## A wanted density among crystals that contain nitrogen

Among 12 crystals that contain nitrogen, we seek one whose density is 4.317 g/cm³, to within 0.300 g/cm³. Runs in VASP 6.6.1 with r2SCAN-L give the density candidate by candidate. For every candidate, the mean atomic mass is known in advance:

```
candidate   structure  mean atomic mass (u)
LuSc3N4         P-43m                  45.7
ZrMoN2           P312                  53.8
TiTa3N4         P-6m2                  80.8
WN            WC type                  98.9
Ti3AlN          Pm-3m                  36.9
MgMoN2       P6_3/mmc                  37.1
HfMoN2           P312                  75.6
CuCSN             R3m                  30.4
In4PN3           P3m1                  66.5
SbNO       I2_12_12_1                  50.6
GaSbN2           R-3m                  54.9
Cu3N        ReO3 type                  51.2
```

Earlier results for crystals that contain nitrogen show a trend: the mean atomic masses and densities mostly rise together. This trend steers the choice of the next candidate. For MgMoN2, the first candidate, the calculation gives 6.356 g/cm³. That is too high, so the next candidate has a lower mean atomic mass: CuCSN, at 30.4 u. It gives 2.960 g/cm³. The linear estimate from the last two results is a mean atomic mass of about 33.1 u. The nearest remaining candidate is Ti3AlN, at 36.9 u, which gives 4.405 g/cm³. This crystal is the one the search looks for, and the search ends after three runs.